Which of 10 crystals that contain nickel has a Debye temperature of 450.30 K, within 8.00 K? To answer this, the Debye temperature is calculated for one candidate at a time with MACE-MPA-0 in MACE 0.3.16.

For each candidate, the volume per atom is already known from previous calculations and is tabulated below.

```
candidate      structure  volume per atom (Å³)
Co5NiPd               Cm                 11.69
RbNiP3O9              R3                 15.66
Li2ZrNiO4           C2/m                 10.29
Fe3NiPdPt           Amm2                 13.26
NiReSb      half-Heusler                 16.90
Co2Ni3O5            R-3m                  9.85
AlNi              P4/mmm                 12.00
MnNiF6               R-3                 12.23
CoNi2AgGe4            Pm                 14.81
Ni2RuMo             Pmmm                 12.91
```

The choice is guided by earlier results for crystals that contain nickel: within that group, those with a larger volume per atom mostly show a lower Debye temperature. The first calculation, for NiReSb, yields 194.05 K. Since the result falls short of the target, AlNi is chosen next for its smaller volume per atom of 12.00 Å³. Its value is 500.51 K. Joining the last two results by a straight line gives a volume per atom of about 12.80 Å³ for the target. Ni2RuMo, with 12.91 Å³, is the closest of those remaining and gives 445.95 K. This crystal matches the target within the tolerance and is the one sought.